**Finding a crystal with a chosen maximum zone-centre phonon frequency without LO shift among crystals that contain magnesium**

Question: which of 12 crystals that contain magnesium has a maximum zone-centre phonon frequency without LO shift of 585.2 cm⁻¹, within 30.0 cm⁻¹? The maximum zone-centre phonon frequency without LO shift is calculated one candidate at a time with PBE in the unnamed plane-wave code. Known mean atomic mass of each candidate:

```
candidate	mean atomic mass (u)
Mg3ZrSn2O9 (P-3m1)	36.37
MgIn3 (P4/mmm)	92.19
MgHfSi2O7 (C2)	33.72
Mg4SiSn3P8 (P3m1)	45.58
Li2MgNb2O7 (I4/mmm)	28.00
Ba3MgNb2O9 (P-3m1)	51.07
MgCdTe2 (I-42d)	97.98
MgSe (rock salt)	51.64
MgCd3 (P6_3/mmc)	90.38
MgZnSe2 (R3m)	61.91
Mg4Bi2O9 (P-3c1)	43.94
MgAl (R-3m)	25.64
```

The choice of candidates follows a trend seen earlier for crystals that contain magnesium. Those with a higher mean atomic mass mostly have a lower maximum zone-centre phonon frequency without LO shift. The search starts at Li2MgNb2O7, which gives a maximum zone-centre phonon frequency without LO shift of 804.6 cm⁻¹. To bring the value down, Mg4SiSn3P8 is chosen for its higher mean atomic mass (45.58 u). Result: 499.4 cm⁻¹. Drawing a straight line through the last two results gives about 40.64 u for the mean atomic mass. Of those left, Mg4Bi2O9 (43.94 u) is nearest: 595.7 cm⁻¹. The search ends with Mg4Bi2O9 at 595.7 cm⁻¹. Target 585.2 cm⁻¹, three runs in total.